**Selecting a crystal by formation energy among crystals that contain lead**

Question: which of the 10 crystals that contain lead has a formation energy of -2.674 eV/atom, within 0.100 eV/atom? The formation energy is calculated with PBE in Quantum ESPRESSO 7.5, one candidate at a time.

Each candidate, with its mean atomic mass, which is already known:

```
candidate	mean atomic mass (u)
Ba3Nb2PbO9 (P6_3/mmc)	63.3
Ge3Pb3C2 (R3m)	107.9
GeSn2Pb2 (R3m)	144.9
MoPbH2O6 (R-3)	40.1
SrTi2PbO6 (P4/mmm)	48.7
SnPb (rock salt)	163.0
Cu2GePbSe4 (I-4)	90.4
AlPb (R-3m)	117.1
SrHfTiPbO6 (F-43m)	61.7
Pb6Se5S (Cm)	139.2
```

In earlier results for crystals that contain lead, the formation energy is mostly higher where the mean atomic mass is higher. This is used to select among the candidates.

First candidate: SrHfTiPbO6, with a formation energy of -2.821 eV/atom. Since the last result is too low, the next candidate has a higher mean atomic mass: Ba3Nb2PbO9, at 63.3 u, giving -2.631 eV/atom. The result matches the target -2.674 eV/atom, so this is the crystal looked for. The search stops after two runs.